How the biaxial strain in the (100) plane changes the density of CoNiSiGe (P4mm)

We want the density of CoNiSiGe (P4mm) to equal 7.899 g/cm³, within 0.010 g/cm³. The setting we vary is the biaxial strain in the (100) plane. Each run is an LDA calculation in SIESTA. Keep in mind that only a few settings are available. They are -3, -1.5, 0, +1.5 and +3 %.

At 0 %, the first calculation yields 7.828 g/cm³. The current value is too low. Here the physics helps, since stretching a crystal usually lowers its density. The next setting is therefore −1.5 %. It gives 7.869 g/cm³.

From the last two runs, a linear estimate gives about −2.6 %. The nearest available setting is −3 %. It yields 7.921 g/cm³. We are left with two neighbouring settings, −3 % and −1.5 %. Their results enclose the target, 7.899 g/cm³. Still, neither is close enough. The best we have is −3 %, which gives 7.921 g/cm³. A linear estimate puts the target at about −2.4 %.

The table below lists every run described above, in the order in which it was made.

```
strain (%)	density (g/cm³)
0	7.828
-1.5	7.869
-3	7.921
```